Suppose we need a crystal with a shear modulus of 67.8 GPa, within 2.0 GPa, and we have 8 crystals of space group Pm-3m to choose from. The shear modulus is calculated with PBEsol in VASP 6.6.1, one candidate at a time. The table below lists the volume per atom of all candidates, taken from calculations done earlier.

```
candidate,volume per atom (Å³)
SrCd3O4,14.0
GaW3C,14.0
NaLi3I4,27.7
BaCd3O4,15.1
CaCd3O4,13.1
CdPb3F8,15.9
SrCd3F8,13.8
ZnNi3C,10.3
```

We can let earlier results guide the search. Among crystals of space group Pm-3m, those with a larger volume per atom have mostly shown a lower shear modulus.

To get started, we calculate NaLi3I4 and obtain 12.8 GPa. This is too low, so we next try a crystal with a smaller volume per atom: CdPb3F8, whose volume per atom is 15.9 Å³. It gives 25.1 GPa. To bring the value up toward the target, we pick a crystal with a smaller volume per atom, namely CaCd3O4 with 13.1 Å³. It yields 58.5 GPa. Since the result is too low, the next candidate should have a smaller volume per atom. ZnNi3C, at 10.3 Å³, gives 67.5 GPa. So this is the crystal we were looking for, with a result close enough to 67.8 GPa. The search took four runs.